Calculations with PBEsol in the unnamed code are used to answer one question: at which biaxial strain in the (001) plane does Si2N2O (Cmc2_1) reach a volume per atom of 11.813 Å³, within 0.030 Å³? Not every setting can be computed. The runs are limited to -2.4, -1.6, -0.8 and 0 %.

A first calculation at 0 % gives 11.974 Å³. Here the result is too high. Since stretching a crystal usually gives it more volume, we can tell where to look rather than guess. The next run uses -0.8 %, and it yields 11.804 Å³. This meets the target of 11.813 Å³ within the tolerance. The search took two runs.